Adjusting pressure to reach a target effective hole mass in SrCN2 (R-3m)

For SrCN2 (R-3m), the pressure is varied until the effective hole mass comes to 0.77 mₑ within 0.01 mₑ, with each run calculated by PBEsol in VASP 6.6.1. Runs are possible only at the following settings: 0, 2, 4, 6 and 8 GPa.

The search begins at 0 GPa, which gives 0.86 mₑ. Starting from an end setting gave a result that is too high. The search therefore proceeds in the one direction left open, to 2 GPa, where the result is 0.83 mₑ.

Using a straight line through the two latest results gives about 6.0 GPa, and the run at 6 GPa, the nearest setting, gives 0.79 mₑ. From the last two runs, a straight line puts the target at about 8.0 GPa. Closest to that is 8 GPa, with a result of 0.77 mₑ. This lies within the tolerance, so the search ends here.